For AlSb (zinc blende), which biaxial strain in the (111) plane gives a mean nearest-neighbour distance of 2.6638 Å, within 0.0030 Å? I find out by running PBEsol calculations in VASP. Keep in mind that the calculations cover just -2, -1, 0, +1 and +2 %. Values in between were not computed.

I start at -1 % and get 2.6551 Å. The current result is too low. I use the fact that stretching a crystal usually moves its atoms apart to choose the side, and run 0 %. The result is 2.6710 Å. Neither -1 % nor 0 % gives a result within the tolerance, although they are neighbours and 2.6638 Å lies between their results. There is no setting in between to try. The closest is 0 %, at 2.6710 Å, and a straight line between the two results suggests about -0.5 %.